### A search among crystals that contain zirconium for a given Young's modulus

Which of 11 crystals that contain zirconium has a Young's modulus of 90 GPa, within 10 GPa? To find out, we calculate the Young's modulus of one candidate after another with PBEsol in the unnamed plane-wave code. Earlier calculations provide the volume per atom for every candidate, as summarised below.

```
candidate    structure  volume per atom (Å³)
ZrTa3C4          Pm-3m                11.312
ZrInNi2       P6_3/mmc                15.597
ZrHfW2O8          P2/m                11.901
Ba2ZrPdO6        Fm-3m                13.449
ZrTiN             Cmmm                13.850
ZrRu2Si2        I4/mmm                15.312
ZrHfSe4         P2_1/m                22.377
ZrHfTi2Si4          Pm                15.817
Zr3Al3PdRh2      P-62m                16.979
ZrHfTi2N4         P4mm                10.588
Zr3N4            I-43d                15.573
```

Earlier results for crystals that contain zirconium show that those with a larger volume per atom mostly have a lower Young's modulus. This guides the choice of the next candidate.

1. For ZrRu2Si2, the first crystal calculated, the result is 222 GPa.
2. That is above the target, so we choose Zr3Al3PdRh2, whose volume per atom of 16.979 Å³ is larger. It gives 133 GPa.
3. The result lies above the target. We therefore move to a larger volume per atom and calculate ZrHfSe4 (22.377 Å³), which yields 86 GPa.

This crystal is the one sought, and the search ends with three runs in total.